At what biaxial strain in the (001) plane does the net spin moment per atom of MnCoNi2 (Pmmm) reach 1.30 μB, to within 0.01 μB? In this example we answer that question with PW91 calculations in FLEUR MaX-R8.1. The crystal structures used here had already been relaxed with PBEsol, which is a different method. Runs are possible at -2.4, -1.6, -0.8 and 0 %, and at no other settings in between or beyond these.

We begin at 0 %, which gives 1.38 μB. Our first run sat at one end of the range of settings, and the value it gave was too high. The only way forward is towards the other end, so we try -0.8 % next and obtain 1.35 μB.

A linear estimate from the last two runs points to about -2.13 %. The nearest setting we can use is -2.4 %, and it gives 1.29 μB. This is within the tolerance, so the search ends here.